For LiZnP (half-Heusler), we search for the share of P replaced by As at which the longitudinal speed of sound equals 4.8 km/s within 0.1 km/s. All runs use PET-OMAD-S in UPET. Runs are possible at 0, 25, 50, 75 and 100 %, and at no other setting.

A first run at 75 % returns 5.1 km/s. The value is too high. A single run cannot show the direction, so a second run at 50 % follows and gives 5.4 km/s. The linear estimate from the last two runs points to about 100 %. We run at 100 %, the closest available setting, and obtain 4.8 km/s. We accept this result, since it falls within the tolerance around the target 4.8 km/s. The search ends after three runs.